We look for the biaxial strain in the (100) plane that brings the minimum direct gap of BaSi6N8 (Imm2) to 3.567 eV, allowing a tolerance of 0.006 eV. The calculations use PBE in VASP. Calculations are available only at -1, -0.5, 0, +0.5 and +1 %, so the answer has to be one of these settings.

At 0 %, the starting point, the result is 3.642 eV.

This is too high, and a single run does not tell us which way to move, so a second run is made at +1 %. It gives 3.563 eV.

This is within the tolerance, so the search ends here.

Interpolation between the calculated points puts the setting for exactly 3.567 eV at about +0.949 %.